The share of Nb replaced by Ta at which ScNb3Re2 (Imm2) reaches a target lattice parameter a

We search for the share of Nb replaced by Ta that sets the lattice parameter a of ScNb3Re2 (Imm2) to 5.2901 Å within 0.0006 Å. Each run uses PBE in the unnamed plane-wave code. Calculations are available only at 0, 33.3, 66.7 and 100 %.

The initial setting is 66.7 %. It yields 5.2948 Å. This value is too high. One run does not show the direction, so we try 100 %. It gives 5.2904 Å. This agrees with the target within the tolerance, and the search ends.